Which of the crystals that contain zirconium has the band gap we are after?

Among 8 crystals that contain zirconium, we calculate the band gap of one candidate at a time with r2SCAN+D3(BJ) in the unnamed plane-wave code, looking for one within 0.05 eV of 0.24 eV. The formation energy of every candidate is known from previous calculations. Here they are:

```
candidate           formation energy (eV/atom)
ZrHf2Se4S2 (Cm)                          -1.67
ZrSnS4 (P-3m1)                           -1.24
Ba2ZrPdO6 (Fm-3m)                        -2.68
Zr2SiGe (Pmn2_1)                         -0.97
ZrSe2 (P4_2/nmc)                         -1.30
LaZr2CuO6 (P4/mmm)                       -3.02
ZrSnS4 (P2/m)                            -1.17
KZr2BiO6 (C2/m)                          -2.69
```

For crystals that contain zirconium, earlier results show that formation energy and band gap tend to move in opposite directions: a higher formation energy mostly means a smaller band gap. We use this to pick the next candidate.

First up is ZrSe2, and its band gap is 0.75 eV. The value lies above the target. A crystal with a higher formation energy should help, so Zr2SiGe (-0.97 eV/atom) is next, giving 0.00 eV. A linear estimate from the last two results points to a formation energy near -1.08 eV/atom. Of those still untested, ZrSnS4 (P2/m) is closest at -1.17 eV/atom, and it comes out at 0.27 eV. So this is the crystal we set out to find, and it took three runs to get there.